We search 14 films with (11-20) faces for one with an electron affinity of 4.767 eV, within 0.050 eV, and calculate each candidate in turn with PBE+D3 in GPAW. A relaxation with PBEsol provides the crystal structures for these calculations. The table below lists the band gap of each candidate from earlier calculations.

```
candidate,crystal structure,film,band gap (eV)
ZnGeAsP(11-20),R3m,7.8 Å,0.42
Mg2AsCl(11-20),R3m,6.5 Å,0.64
SrAl2Si2(11-20),P-3m1,8.4 Å,0.44
BiSb3(11-20),R3m,6.6 Å,0.24
AlGa2SbP2(11-20),P3m1,6.0 Å,0.21
GaInBP3(11-20),P3m1,3.7 Å,1.65
AlGa2P3(11-20),P3m1,3.9 Å,2.03
GaInP2(11-20),R3m,8.0 Å,1.34
In2SbP(11-20),R3m,8.8 Å,0.95
Cd2H2BrClO2(11-20),P3m1,9.2 Å,2.70
Zn2TeSe(11-20),P3m1,4.1 Å,2.74
ZnSiN2(11-20),P3m1,9.1 Å,1.12
AlGaInP3(11-20),P3m1,7.9 Å,1.36
AlInSbAs(11-20),R3m,6.5 Å,0.25
```

For films with (11-20) faces, earlier results link a larger band gap to a smaller electron affinity in most cases, and we pick candidates accordingly.

First comes AlGaInP3(11-20), with a result of 4.125 eV. The result is too low. Next comes AlGa2SbP2(11-20), whose band gap is smaller at 0.21 eV, and it yields 4.760 eV. AlGa2SbP2(11-20) meets the target with 4.760 eV, after two runs.